Sheets that contain iodine: picking one by its band gap

Our task is to find, among 16 sheets that contain iodine, a crystal with a band gap of 2.4 eV, within 0.1 eV. Each candidate gets its own rev-vdW-DF2 calculation in VASP.

The table below collects the mean nearest-neighbour distance of each candidate, as earlier calculations give it.

| candidate | form | mean nearest-neighbour distance (Å) |
|---|---|---|
| CaSnI2F2 | 2 layers | 2.71 |
| CoI2O8 | 2 layers | 1.83 |
| NiICl | 2 layers | 2.53 |
| BiSbS2I2 | 2 layers | 2.78 |
| CdI2 | 3 layers | 3.01 |
| Ag2IBr | 2 layers | 2.78 |
| CoI2 | turned 180°, I over I | 2.65 |
| PbIF | 2 layers | 2.83 |
| YbGePI | single layer | 2.76 |
| La2GeI2 | single layer | 3.16 |
| CrPI | turned 180°, P over Cr | 2.50 |
| NiIBr | single layer | 2.61 |
| GeI2 | single layer | 3.02 |
| PbIBr | 2 layers | 3.12 |
| GeSnPI | single layer | 2.65 |
| Sn2SbS2I3 | 2 layers | 2.77 |

Earlier results for sheets that contain iodine show that those with a larger mean nearest-neighbour distance mostly have a larger band gap. We use that to pick which candidate to try.

Our first calculation, for NiIBr, gives a band gap of 0.2 eV. The result is below the target, so we go for a larger mean nearest-neighbour distance. With PbIBr, at 3.12 Å, we get 2.4 eV. This crystal meets 2.4 eV, and we need to look no further.